### Reaching a target strain normal to the plane in ZrTe2 (CdI2 type) by varying the biaxial strain in the (0001) plane

We want the biaxial strain in the (0001) plane at which ZrTe2 (CdI2 type) has a strain normal to the plane of 0.537 %. A deviation of up to 0.100 % is acceptable. The calculations use PBE+D3(BJ) in VASP 6.6.1. Runs are available only at -2, -1, +1 and +2 %.

The first run, at -2 %, gives 1.043 %.

At this point the value is too high. A known fact helps here: a crystal that is stretched in a plane usually gets thinner across it. It points the search toward +1 %. The value for +1 % is -0.436 %.

The last two runs define a straight line. That line hits the target at roughly -1.0 %. The run at -1 %, the nearest setting, gives 0.487 %.

This meets the target within the tolerance. The search took three runs.